This search looks for the strain along [001] under uniaxial stress at which the mean nearest-neighbour distance of LiGaO2 (P4/mmm) comes to 1.879 Å, within 0.003 Å. Each run uses LDA in VASP 6.6.1. Only the values -1.6, -0.8, 0, +0.8 and +1.6 % can be sampled in the calculations.

We start at 0 %. The result is 1.892 Å. The value is too high at this point. We moved to -0.8 %, since stretching a crystal usually moves its atoms apart. The new value is 1.877 Å.

This is within the tolerance of the target. The search ends here. Interpolation between the runs gives about -0.693 % for a value of exactly 1.879 Å.